### Selecting from crystals of space group R3 by band gap

This example searches 9 crystals of space group R3 for a band gap of 4.6 eV, within 0.1 eV. Using PySCF 2.15.1 with LDA, we calculate the candidates one by one. Before these calculations, the structures had been relaxed with another method, PBEsol.

For each candidate we already know the mean atomic mass, as the following table shows.

| candidate | mean atomic mass (u) |
|---|---|
| AlGa2InO6 | 37.72 |
| Al5BN6 | 19.15 |
| InAu4Sb | 170.74 |
| InAu4Bi | 185.28 |
| Al2GaInO6 | 33.45 |
| InAu4Sn | 170.23 |
| Zr3Ge3N8 | 43.12 |
| ScAlGa2O6 | 30.74 |
| Ge3Sn3N8 | 49.01 |

Among crystals of space group R3, earlier results show a general pattern: where the mean atomic mass is higher, the band gap is mostly smaller. This helps guide the search.

1. The first candidate is AlGa2InO6, with a band gap of 2.5 eV.
2. That is too low, so the next candidate should have a lower mean atomic mass: Al5BN6, at 19.15 u. It gives 4.6 eV.

This crystal therefore meets the target, and the search stops after two runs.